### Adjusting biaxial strain in the (001) plane to reach a set band gap for SiO2 (rutile)

For SiO2 (rutile), the biaxial strain in the (001) plane giving a band gap of 8.462 eV within 0.050 eV is sought by calculation (G0W0@PBE, VASP 6.6.1). Before these calculations, each structure was relaxed with PBEsol. Only the following settings are open for runs: -3, -1.5, 0, +1.5 and +3 %.

Starting at 0 %, the result is 8.168 eV. Below target. To find the direction, a second run at +1.5 %: 7.897 eV. Straight-line estimate: −1.6 %. Next run at the nearest available setting, −1.5 %. Result 8.476 eV. The run at −1.5 % gives 8.476 eV, which meets the target. Runs made: three runs.